# Tuning the lattice parameter b of Sn2TeS3 (C2) by varying the pressure

At what pressure does the lattice parameter b of Sn2TeS3 (C2) reach 5.7455 Å, to within 0.0200 Å? We answer this with calculations using r2SCAN in VASP 6.6.1. Calculations are possible at 0, 0.5, 1 and 1.5 GPa, but not at any setting in between.

A first run at 0 GPa yields 6.0088 Å. The value so far is too high. Since pressure usually shortens the lattice parameters, the next setting should be 0.5 GPa, which gives 5.8581 Å. From a straight line through the two most recent points, the target lies near 0.87 GPa. At 1 GPa, the nearest available setting, the result is 5.7348 Å. As this falls within the tolerance, we stop the search, having made three runs in total.